The band gap of Zn2Cd3HgTe6 (P3m1) as a function of the pressure

The target is a band gap of 0.28 eV for Zn2Cd3HgTe6 (P3m1), with a tolerance of 0.02 eV. The setting to be varied is the pressure. All runs use PBEsol in VASP 6.6.1. The structures used here come from an earlier relaxation with PBE. Runs are possible at 0, 1.5, 3, 4.5 and 6 GPa, and at no other setting.

The first setting is 0 GPa. It gives 0.18 eV. The value from the first run is too low. That run used the outermost setting, so nothing lies further in that direction. We therefore turn to 3 GPa, and obtain 0.36 eV. A linear estimate from the last two results points to about 1.7 GPa. We take the closest setting, 1.5 GPa, and obtain 0.28 eV. The run at 1.5 GPa gives 0.28 eV, which meets the target of 0.28 eV. This required three runs.